At what share of Ti replaced by Ge does the mean nearest-neighbour distance of TiO2 (Fd-3m) reach 1.7477 Å, to within 0.0040 Å? We answer this with PET-OMAD-S calculations in UPET. Since calculations could be done at 0, 25, 50, 75 and 100 % only, the question must be answered among these values.

We begin at 0 % and obtain 1.8036 Å. Too high at the outermost setting: the remaining candidates all lie on one side. Moving to 50 %, we obtain 1.7472 Å. We have thus reached 1.7477 Å within the tolerance, and the search finishes here.